Which of the crystals of four elements has the wanted transverse speed of sound

Among 10 crystals of four elements, a crystal with a transverse speed of sound of 1.58 km/s, within 0.10 km/s, is sought. Each transverse speed of sound comes from a PET-OMAD-S+D3(BJ) calculation in UPET, done one candidate after another.

The table below lists the mean nearest-neighbour distance of each candidate, taken from earlier calculations.

| candidate | structure | mean nearest-neighbour distance (Å) |
|---|---|---|
| Ti2Pt2SiGe | P-4m2 | 2.513 |
| YSc2InN4 | I-4m2 | 2.218 |
| Cd3TeSeS | Pmm2 | 2.566 |
| Sc2AlGa2N5 | R3m | 2.116 |
| AlGaInAs3 | Imm2 | 2.466 |
| YScAlN3 | P3m1 | 2.190 |
| AlGaInAs3 | Cm | 2.456 |
| Sc2GaIn2N5 | R3m | 2.209 |
| YSc2Al2N5 | Cm | 2.088 |
| YSc2AlN4 | Cmmm | 2.175 |

For crystals of four elements, earlier results indicate that the transverse speed of sound is mostly lower where the mean nearest-neighbour distance is larger, which informs the choice of candidate.

For the first candidate, YSc2AlN4, the result is 5.25 km/s. Too high. Next comes Cd3TeSeS, whose mean nearest-neighbour distance is larger at 2.566 Å, and it gives 1.56 km/s. With the target of 1.58 km/s met within the tolerance, this crystal is the one that was looked for.